For Co3RuSi8 (R-3m), which pressure brings the volume per atom to 13.27 Å³, within 0.03 Å³? Each trial is a SevenNet-0 calculation in SevenNet. The available settings are 0, 2, 4, 6 and 8 GPa. There are no runs at any other setting.

At 0 GPa, the result is 13.42 Å³.

We know that pressure lowers the volume per atom. With the current value too high, that points to 2 GPa, and the run there gives 13.26 Å³. That meets the target of 13.27 Å³ within the tolerance, which ends the search.